We search for the strain along [1-100] under uniaxial stress that brings the transverse strain of LiTiO2 (R-3m) to 0.39 % within 0.04 %, using PET-MAD-S 1.6 in UPET. We can run calculations only at -1.6, -0.8, +0.8 and +1.6 %.

The search begins at +0.8 %, which gives -0.19 %. The current result is too low, and a crystal that is stretched in one direction usually shrinks across it. The search therefore tries -1.6 % next and obtains 0.39 %. This lies within the tolerance around the target of 0.39 %, so the search stops after two runs.